At which strain along [0001] under uniaxial stress does Co2Cu2PtIr (P3m1) attain a volume per atom of 12.844 Å³ (tolerance 0.005 Å³)? This is addressed with SevenNet-l3i5 calculations performed in SevenNet. Calculations are available only at the following settings: 0, +0.5, +1 and +1.5 %.

At +1.5 %, the initial calculation yields 12.879 Å³.

It is known that stretching a crystal usually gives it more volume. As the value so far is too high, the search moves to +0.5 %, which gives 12.812 Å³.

Taking the last two results as linear gives about +0.98 % for the target. The nearest available setting is +1 %, with 12.845 Å³.

This agrees with the target within the tolerance. The search ends after three runs.

All runs described above are listed below in the order performed.

\begin{tabular}{lr}
\hline
strain (\%) & volume per atom (Å³) \\
\hline
1.5 & 12.879 \\
0.5 & 12.812 \\
1 & 12.845 \\
\hline
\end{tabular}